Crystals of space group P4/mmm screened for a target mean nearest-neighbour distance

Among 11 crystals of space group P4/mmm, one is sought with a mean nearest-neighbour distance of 2.58 Å, within 0.04 Å. Since each mean nearest-neighbour distance must be calculated with LDA in Quantum ESPRESSO 7.5, the candidates are taken one by one.

The candidates and their known mean atomic mass are as follows.

```
candidate   mean atomic mass (u)
HfTiPb2O6                   73.7
Ba2ScTaO6                   59.7
La2ScFeSe6                  85.2
ZrSnPb2O6                   72.0
Sc2CuAg                     65.3
Ba2ZrSnO6                   58.1
TaPt                       188.0
SnPbTeSe                   133.1
BaPbSe2                    125.6
TiTaP2                      72.7
Ba2NbGaO6                   53.3
```

Earlier results for crystals of space group P4/mmm show that those with a higher mean atomic mass mostly have a larger mean nearest-neighbour distance. This guides the choice of the next candidate.

The first candidate is Ba2ScTaO6, and its mean nearest-neighbour distance comes out as 2.15 Å. The result falls short of the target. The next candidate therefore has a higher mean atomic mass: BaPbSe2 (125.6 u), which gives 3.14 Å. The last two results indicate, by a linear estimate, a mean atomic mass of roughly 88.3 u. Among those left, La2ScFeSe6 with 85.2 u is nearest, and its result is 2.56 Å. Since this is within the tolerance, this crystal is the one that was looked for.